**Screening of crystals that contain hafnium for a target value of bulk modulus**

This search concerns 12 crystals that contain hafnium, of which one with a bulk modulus within 6 GPa of 176 GPa is to be found. Each candidate is evaluated separately in SevenNet 0.13.0 with SevenNet-l3i5+D3(BJ). Earlier calculations provide the volume per atom for every candidate, as shown below.

| candidate | structure | volume per atom (Å³) |
|---|---|---|
| Ca4Hf3SnO12 | P-1 | 12.7 |
| BaSrHfTiO6 | Pmm2 | 13.5 |
| HfGeO4 | P2/c | 12.2 |
| Hf3TiSe8 | P1 | 21.5 |
| HfTiZn2O6 | R3 | 11.0 |
| ZrHfGe2O8 | I-4 | 10.5 |
| Hf2GeSnO8 | Immm | 11.8 |
| Y2HfTiO7 | Imma | 12.4 |
| Ba3HfSn2O9 | P-3m1 | 14.5 |
| HfO2 | Pca2_1 | 11.1 |
| ZrHfO4 | Cmmm | 12.9 |
| HfTiCl8 | P2 | 25.9 |

Earlier results for crystals that contain hafnium show that those with a larger volume per atom mostly have a lower bulk modulus. This is used to guide the choice of candidates.

The search begins with Hf2GeSnO8, giving 206 GPa. To bring the value down, the search moved to a larger volume per atom: Ba3HfSn2O9, with 14.5 Å³, gave 153 GPa. A straight line through the last two results put the target at a volume per atom of about 13.3 Å³. Of the remaining candidates, BaSrHfTiO6 came nearest (13.5 Å³) and gave 149 GPa. Contrary to expectation, BaSrHfTiO6 gave a result further from the target, so the volume per atom cannot serve as the sole guide. Further candidates are considered. To bring the value up, the next pick had a smaller volume per atom. It was HfGeO4, whose volume per atom was 12.2 Å³, and the result was 176 GPa. The target of 176 GPa is thereby met within the tolerance, and this crystal is identified as the one sought.